**Finding the strain along [100] under uniaxial stress that gives GaAlAs2 (P-4m2) a target transverse strain**

At which strain along [100] under uniaxial stress does the transverse strain of GaAlAs2 (P-4m2) reach 0.131 %, within 0.020 %? Calculations with LDA in Quantum ESPRESSO 7.5 answer this. Calculations are available only at the following settings: -1, -0.5, +0.5 and +1 %.

The search begins at +0.5 %, with a result of −0.124 %. The value so far is too low. Since a crystal that is stretched in one direction usually shrinks across it, the next run moves to −1 %, which gives 0.243 %. The last two runs, joined by a straight line, point to about −0.54 %. The run at −0.5 %, the nearest setting, gives 0.122 %. The result is close enough to the target of 0.131 %, and the search stops here.

The runs described above are gathered here, with the earliest first.

| strain (%) | transverse strain (%) |
|---|---|
| 0.5 | −0.124 |
| −1 | 0.243 |
| −0.5 | 0.122 |